The aim was to find which of 10 crystals that contain aluminium has a band gap of 1.27 eV, within 0.06 eV. Candidates were calculated one after another using WC in FLEUR. Before these calculations, the structures were relaxed with PBEsol, which is a different method. The candidates and their known mean atomic mass are listed below.

\begin{tabular}{lr}
\hline
candidate & mean atomic mass (u) \\
\hline
CaHfAl2O6 (Imm2) & 36.9 \\
AlCd2AuTe4 (I-42m) & 119.9 \\
Sc4AlGaN6 (C2/m) & 30.0 \\
AlCuRh (Pmmm) & 64.5 \\
AlCoNiRu (F-43m) & 61.4 \\
Al4C3 (R-3m) & 20.6 \\
AlRe2B2 (Cmmm) & 84.2 \\
AlGa2N3 (P-3m1) & 34.7 \\
ZnAl (CsCl type) & 46.2 \\
ZnAlCdAgS4 (I-4) & 55.1 \\
\hline
\end{tabular}

In earlier results for crystals that contain aluminium, crystals whose mean atomic mass is higher mostly have a smaller band gap. We rely on this trend when selecting candidates.

For the first candidate, Sc4AlGaN6, the band gap came out as 0.64 eV.

Since the value was below the target, we chose a crystal with a lower mean atomic mass. The choice was Al4C3, at 20.6 u, which gave 1.28 eV.

It is therefore the crystal that was looked for. The search required two runs.